Which biaxial strain in the (001) plane brings the density of SnTe (rock salt) to 6.36 g/cm³? We accept results within 0.02 g/cm³. Each run is done with MACE 0.3.16 at the MACE-MPA-0 level. Runs are only possible at -2, -1, 0, +1 and +2 %.

The first run, at 0 %, gives 6.25 g/cm³. The search stands at a value that is too low. It is known that stretching a crystal usually lowers its density. Following that, the next setting is -1 %. It gives 6.37 g/cm³. This matches 6.36 g/cm³ within the tolerance. No further runs are needed. For exactly 6.36 g/cm³, interpolation gives a setting of about -0.92 %.